Which of 11 crystals that contain zirconium has a band gap of 2.30 eV, within 0.10 eV? The band gap is calculated with MS2 in GPAW, one candidate at a time. The crystal structures were relaxed beforehand with PBE. For each candidate, the mean atomic mass is available in advance, as shown below.

```json
[
  {"candidate": "Ba4ZrHfSn2O12 (I4/mmm)", "mean atomic mass (u)": 62},
  {"candidate": "ZrSnSe4 (Imma)", "mean atomic mass (u)": 88},
  {"candidate": "ZrTi3O8 (Pm)", "mean atomic mass (u)": 30},
  {"candidate": "ZrTiGe2 (Amm2)", "mean atomic mass (u)": 71},
  {"candidate": "ZrGeO4 (Cmmm)", "mean atomic mass (u)": 38},
  {"candidate": "ZrSi5Ge6 (P3m1)", "mean atomic mass (u)": 56},
  {"candidate": "ZrHfTi2Ge4 (Pmm2)", "mean atomic mass (u)": 82},
  {"candidate": "ZrHfGe2O8 (I-4m2)", "mean atomic mass (u)": 45},
  {"candidate": "ZrTaSi2 (Pmm2)", "mean atomic mass (u)": 82},
  {"candidate": "BaSrZr2O6 (Fm-3m)", "mean atomic mass (u)": 50},
  {"candidate": "Ba2ZrSnO6 (P4/mmm)", "mean atomic mass (u)": 58}
]
```

The choice is guided by earlier results for crystals that contain zirconium, in which the band gap is mostly smaller where the mean atomic mass is higher. The first candidate is ZrHfGe2O8, and its band gap comes out as 4.46 eV. Too high a value calls for a higher mean atomic mass, and ZrTiGe2, with 71 u, is calculated next, yielding 0.00 eV. By a straight line through the last two points, the target lies near a mean atomic mass of 58 u. Ba2ZrSnO6, with 58 u, comes closest and gives 2.32 eV. This crystal is accordingly taken as the one that was looked for, and no further crystals are examined.